Finding the biaxial strain in the (100) plane that gives CdHgS2 (Pmm2) a chosen mean nearest-neighbour distance

Which biaxial strain in the (100) plane brings the mean nearest-neighbour distance of CdHgS2 (Pmm2) to 2.5616 Å, give or take 0.0010 Å? Runs with PBE in VASP settle it. The available runs cover -3, -2, -1 and 0 % and nothing in between.

A first run at -1 % returns 2.5699 Å.

The value so far is too high. Since stretching a crystal usually moves its atoms apart, the next setting to try is -2 %, which gives 2.5613 Å. This result falls inside the tolerance, and the search stops here.